**A search over the biaxial strain in the (0001) plane for a target volume per atom in Sb2TeSe (P3m1)**

The question here is at which biaxial strain in the (0001) plane the volume per atom of Sb2TeSe (P3m1) reaches 29.31 Å³, within 0.04 Å³. Calculations with PBE+D3(BJ) in VASP answer it. Keep in mind that we can only run the calculations at -1, 0, +1 and +2 %, so the answer has to be one of those settings.

At 0 %, the starting point, the result is 28.81 Å³. The current result is too low, and stretching a crystal usually gives it more volume. Putting those two together, the next setting to try was +1 %. It gave 29.05 Å³.

The last two points, joined by a straight line, hit the target at about +2.1 %. The nearest setting to that is +2 %, which comes out at 29.31 Å³. That meets the target: at +2 % the value is 29.31 Å³, close enough to 29.31 Å³. It took three runs in all.